The aim of this search is a formation energy of −2.0088 eV/atom within 0.1000 eV/atom among 12 crystals of four elements. The formation energy of each candidate was calculated individually with SevenNet-l3i5 in SevenNet 0.13.0. For all candidates, the mean atomic mass is known beforehand. The values are listed below.

```json
[
  {"candidate": "TiAlBi2O6", "structure": "Fm-3m", "mean atomic mass (u)": 58.88},
  {"candidate": "LuSc2AlO6", "structure": "R3", "mean atomic mass (u)": 38.79},
  {"candidate": "BaSrZr2O6", "structure": "Amm2", "mean atomic mass (u)": 50.34},
  {"candidate": "Y2Mn2AlSb", "structure": "Amm2", "mean atomic mass (u)": 72.74},
  {"candidate": "Mg2Ga3InO8", "structure": "R-3m", "mean atomic mass (u)": 35.76},
  {"candidate": "CsLaBi2O7", "structure": "P4/mmm", "mean atomic mass (u)": 72.89},
  {"candidate": "FeNiMo4B4", "structure": "C2/m", "mean atomic mass (u)": 54.16},
  {"candidate": "AlCuPtRu2", "structure": "I4mm", "mean atomic mass (u)": 97.55},
  {"candidate": "ZrVN2Cl", "structure": "I-4m2", "mean atomic mass (u)": 41.13},
  {"candidate": "LaTaN2F2", "structure": "Cmc2_1", "mean atomic mass (u)": 64.31},
  {"candidate": "Sc4Se2SO3", "structure": "C2", "mean atomic mass (u)": 41.78},
  {"candidate": "Li2BiSbO4", "structure": "Pmma", "mean atomic mass (u)": 51.08}
]
```

I picked the next candidate using a trend seen in earlier results for crystals of four elements, where those with a higher mean atomic mass mostly also have a higher formation energy.

1. The first candidate is Li2BiSbO4, whose formation energy comes out as −1.4364 eV/atom.
2. The value is above the target. Moving to a lower mean atomic mass, I calculated ZrVN2Cl, whose mean atomic mass is 41.13 u, and found −0.8387 eV/atom.
3. This does not follow the rule of thumb: ZrVN2Cl lies further from the target. The mean atomic mass alone therefore does not decide the result, and I continued. To bring the result down, I turned to Mg2Ga3InO8, which has a lower mean atomic mass of 35.76 u. Its result is −2.0437 eV/atom.

The search therefore ends here, with this crystal as the one sought.